The aim is to identify which of 10 crystals of four elements has a band gap of 2.179 eV, to within 0.090 eV. The band gap is calculated with PBE in VASP 6.6.1, one candidate at a time.

The following table lists the known mean atomic mass of each candidate.

| candidate | mean atomic mass (u) |
|---|---|
| NbVCO (R3m) | 43 |
| Ca8ZnSnO10 (R-3m) | 33 |
| Y2Al3BN6 (Cm) | 29 |
| Mg2InTlH6 (P4/mmm) | 37 |
| GdMgHgPt (F-43m) | 144 |
| MgSi2SnO7 (C2) | 28 |
| TiTaAlCo (Pmmm) | 79 |
| LuYGaN3 (Imm2) | 63 |
| Si2Ge3Pb2C (Fmm2) | 88 |
| Zn2CdCuO4 (Amm2) | 46 |

Earlier results for crystals of four elements show that those with a higher mean atomic mass mostly have a smaller band gap. This tendency guides the choice of candidates here. As the first candidate, Si2Ge3Pb2C is calculated, yielding a band gap of 0.000 eV. To raise the result, a candidate with a lower mean atomic mass is selected, namely MgSi2SnO7 (28 u). It yields 3.302 eV. A linear estimate from the last two results puts the target near a mean atomic mass of 48 u. The closest remaining candidate is Zn2CdCuO4 (46 u), which yields 0.000 eV. A straight line through the last two results places the target at a mean atomic mass of about 34 u. Of the remaining candidates, Ca8ZnSnO10 comes nearest, with 33 u, and it gives 1.713 eV. Drawing a straight line through the two most recent results, the target corresponds to a mean atomic mass of roughly 29 u. Among the candidates left, Y2Al3BN6, with 29 u, lies closest, and its calculation gives 2.166 eV. As this value is within the tolerance of the target, the search is concluded, and this crystal is the one sought.